**Screening crystals of space group I-4 for a specified band gap**

Out of 11 crystals of space group I-4, I looked for one with a band gap of 4.2 eV, within 0.2 eV. Each candidate was calculated in turn using PBEsol in VASP 6.6.1. Values of the volume per atom from earlier calculations are available for all the candidates and are listed in the table.

| candidate | volume per atom (Å³) |
|---|---|
| AlGaInBiSb4 | 33.6 |
| Li2LuYF8 | 11.6 |
| YTi2NbO8 | 10.8 |
| CdAg2SiSe4 | 25.0 |
| SrCaW2O8 | 13.7 |
| ZnBePb2As4 | 24.6 |
| AlGa4Sb5 | 28.7 |
| Zr2GeSnO8 | 10.9 |
| ZrGe5Pb4 | 31.0 |
| CdCu2GeTe4 | 28.1 |
| HfGe5N8 | 11.9 |

For crystals of space group I-4, earlier results suggest that a larger volume per atom usually goes with a smaller band gap. This trend helped to decide which candidate to try next.

The calculation for ZrGe5Pb4, the first candidate, gives 0.2 eV. The result falls short of the target, so SrCaW2O8 was chosen for its smaller volume per atom (13.7 Å³). It gives 4.1 eV. Since this is within the tolerance, the search ended here with the crystal that was being looked for, having needed two runs.